### Locating a chosen surface energy among films with (110) faces

The search concerns 9 films with (110) faces, and the goal is a surface energy of 0.719 J/m², within 0.030 J/m². With Stillinger-Weber in LAMMPS 22 Jul 2025, the candidates are calculated one at a time. Each candidate has a mean nearest-neighbour distance known from earlier calculations. These values appear in the following table.

```
candidate     crystal structure    film  mean nearest-neighbour distance (Å)
ZnSe(110)           zinc blende   8.0 Å                                 2.45
HgZnTe2(110)              I-42d   8.9 Å                                 2.68
GaN(110)            zinc blende   8.0 Å                                 1.95
Zn2CdS3(110)             Cmc2_1   5.8 Å                                 2.38
CdZnS2(110)               I-42d   7.9 Å                                 2.40
Cd2SeS(110)               I-42d   8.4 Å                                 2.55
HgS(110)            zinc blende  16.7 Å                                 2.54
CdTe(110)           zinc blende   6.8 Å                                 2.82
ZnS(110)            zinc blende  15.4 Å                                 2.34
```

In the search that follows, one guide is the trend seen earlier for films with (110) faces: where the mean nearest-neighbour distance is larger, the surface energy is mostly lower.

1. The search starts with ZnSe(110). Its surface energy is 0.950 J/m².
2. The result lies above the target. The next candidate therefore has a larger mean nearest-neighbour distance, namely Cd2SeS(110) at 2.55 Å, and gives 0.846 J/m².
3. A linear estimate from the two latest results places the target near a mean nearest-neighbour distance of 2.67 Å. Among the remaining candidates, HgZnTe2(110) (2.68 Å) is closest, and its result is 0.560 J/m².

In this case the search yields no crystal that meets the requirement. According to the calculations and the rule that directed the choice of candidates, the mean nearest-neighbour distance sought lies between 2.55 Å and 2.68 Å. None of the untried crystals has a value there. The closest of the results, 0.846 J/m², was obtained for Cd2SeS(110) in the course of three runs.